Which of 12 crystals that contain vanadium has a density of 4.0 g/cm³, within 0.3 g/cm³? The density is calculated for one candidate at a time with PBE in VASP. Below, the mean atomic mass is listed for each candidate. These values are already known.

| candidate | structure | mean atomic mass (u) |
|---|---|---|
| Hf2VN3 | I4/mmm | 74.99 |
| LiV2O4 | spinel | 24.69 |
| YHf2V | Pmm2 | 124.21 |
| HfVMn | Imma | 94.79 |
| HfVW | Imma | 137.76 |
| VO2 | P3_121 | 27.65 |
| TiVC2 | R-3m | 30.71 |
| TiVW2N2 | C222_1 | 82.42 |
| VWO5 | Pmn2_1 | 44.97 |
| VWCO | P3m1 | 65.70 |
| BaNb2V2O11 | R-3m | 37.56 |
| Hf3VCN3 | Amm2 | 80.06 |

Earlier results for crystals that contain vanadium show that those with a higher mean atomic mass mostly have a higher density. This guides the choice among the candidates.

We begin with HfVMn. Its density comes out as 10.4 g/cm³. To lower the result, we choose VO2, whose mean atomic mass of 27.65 u is lower. The calculation gives 2.4 g/cm³. The last two results, joined by a straight line, reach the target at a mean atomic mass of about 41.08 u. Next comes BaNb2V2O11, the closest left at 37.56 u, which gives 3.9 g/cm³. Its value matches the target of 4.0 g/cm³ within the tolerance, so this is the crystal the search looked for.